# Finding the strain along [1-100] under uniaxial stress that gives TaWSe4 (P-3m1) a chosen density

My aim was to find the strain along [1-100] under uniaxial stress for which the density of TaWSe4 (P-3m1) comes to 9.229 g/cm³ with an accuracy of 0.009 g/cm³. I did this with PBE+D3(BJ) in VASP. I could only run the calculations at -1.6, -0.8, 0, +0.8 and +1.6 %.

I began with a run at 0 %, which gave 9.133 g/cm³.

Because stretching a crystal usually lowers its density, and my value was too low, I tried −1.6 % next and obtained 9.229 g/cm³. Since this lies within the tolerance, I took it as the final result and stopped.